Target: a net spin moment per atom of 0.155 μB for TiO2 (I4_1/amd), within 0.010 μB. The setting to vary is the share of Ti replaced by V. All runs use AM05 in SIESTA. Relaxation of the structures was done first, with r2SCAN. Settings are fixed in advance. They are 25, 50, 75 and 100 %, and runs are possible at these only.

The first run is at 25 %. It gives 0.081 μB. The first run used the setting at one end of the range. Its value was too low. Only settings on one side remain. The next run uses 50 %. It gives 0.161 μB. The target is met. The search ends here, after two runs.